We search 12 crystals of four elements for a band gap of 4.75 eV, within 0.20 eV. Each candidate is calculated in turn with HSE06@PBE in GPAW. Before these calculations, all structures had been relaxed with PBEsol. For each candidate, the mean atomic mass is known in advance. The values are:

```
candidate,structure,mean atomic mass (u)
RbHfAgTe3,P2_1/m,126
CsLaSn2O6,I-42m,61
Li6AsClO5,F-43m,18
LiLaW2S8,I-4,64
RbNaCO3,P3m1,28
NaAsTeSe,P3m1,76
KGaSnO4,P6_3,42
Hf2SiGeO8,P-4m2,49
Zn4SiSnO8,I-4,38
ZrSnPb2O6,Amm2,72
NaCNO,R3m,16
SnPbB2O6,R-3,44
```

Earlier data on crystals of four elements show a trend. A higher mean atomic mass mostly comes with a smaller band gap.

First candidate: KGaSnO4. Result: 4.02 eV.

Too low. Next is RbNaCO3, whose mean atomic mass is lower at 28 u. The result is 4.72 eV.

That is within the tolerance, so this crystal is the one sought. The search took two runs.